To find the strain along [1-100] under uniaxial stress that brings the density of TaN (WC type) to 14.75 g/cm³ (tolerance 0.01 g/cm³), we ran a series of PBE calculations in SIESTA. Only the settings 0, +0.75, +1.5 and +2.25 % are accessible in the present set of runs.

A first calculation at 0 % results in 14.81 g/cm³. At this stage the result was too high. It is known that stretching a crystal usually lowers its density, so +1.5 % was chosen next, giving 14.68 g/cm³. A straight line through the last two runs reaches the target at about +0.69 %. The nearest available setting, +0.75 %, gives 14.75 g/cm³. This lies within the tolerance, and the search for 14.75 g/cm³ ended after three runs.